**CaCN2 (R-3m): share of Ca replaced by Mg required for a given lattice parameter b**

Calculations with PBEsol in VASP were used to find at which share of Ca replaced by Mg the lattice parameter b of CaCN2 (R-3m) came to 3.5945 Å, within 0.0300 Å. The available settings were limited to 0, 33.3, 66.7 and 100 %, and no runs were made at other values.

The first run, at 0 %, gave 3.6617 Å. At the outermost setting, the first run had returned a value above the target. The search continued on the one remaining side with 66.7 %, which gave 3.3882 Å. With the target between the values found at 0 % and 66.7 %, a run at 33.3 %, within that range, followed and gave 3.5261 Å. Neither 0 % nor 33.3 % gave a result within the tolerance, although the two settings were neighbours and their results enclosed the target of 3.5945 Å. Of the two, 0 % was closer, with 3.6617 Å. The target would have been reached at about 17 % on a straight line between them.